### Finding the pressure at which CsK2Sb (Heusler) has the desired lattice thermal conductivity at 300 K

The question is at which pressure the lattice thermal conductivity at 300 K of CsK2Sb (Heusler) reaches 0.84 W/(m K), within 0.07 W/(m K). I answered it with PBEsol calculations in VASP. Only 1.5, 3, 4.5 and 6 GPa are available as settings for the runs.

I started at 3 GPa, which gives 0.98 W/(m K).

That is too high, and one run does not show which way to go, so the second run is at 1.5 GPa. It gives 0.64 W/(m K). Neither 1.5 GPa nor 3 GPa gets within the tolerance of the target value 0.84 W/(m K), although the target lies between their results and no setting lies between them. 3 GPa is nearer, at 0.98 W/(m K). Linear interpolation between the two gives about 2.4 GPa.